Screening crystals of space group R-3m by mean nearest-neighbour distance

Among 12 crystals of space group R-3m, we seek one with a mean nearest-neighbour distance of 2.627 Å, allowing a deviation of 0.030 Å. Each candidate is calculated separately with LDA, using CP2K 2026.2. Each candidate's mean atomic mass was already known, and these values are collected below.

| candidate | mean atomic mass (u) |
|---|---|
| ZrSn3Te8 | 122.35 |
| CoNi4Si10 | 38.30 |
| Y2ScGaN4 | 43.56 |
| YCuO2 | 46.11 |
| Ga4P3 | 53.12 |
| GeSn | 95.67 |
| ZrSn3Se8 | 89.93 |
| Si3Sn2 | 64.33 |
| AlCo | 42.96 |
| Cd4SnSe5 | 96.32 |
| ZrSn3S8 | 58.65 |
| Bi2Te3 | 160.15 |

Earlier results for crystals of space group R-3m show that those with a higher mean atomic mass mostly have a larger mean nearest-neighbour distance, and this guided the choice of candidates.

The search begins with ZrSn3Te8, and the calculation gives 2.898 Å. The result is too high. A crystal with a lower mean atomic mass is chosen next, namely ZrSn3Se8, with 89.93 u, and the calculation gives 2.681 Å. To bring the value down, the search turns to Si3Sn2, which has a lower mean atomic mass of 64.33 u. Its result is 2.474 Å. The search ended after three runs without a match. Taken together, the results so far and the rule that guided the search point to a crystal with a mean atomic mass between 64.33 u and 89.93 u, but none of the untried candidates falls in that range. The closest result was that of ZrSn3Se8, at 2.681 Å.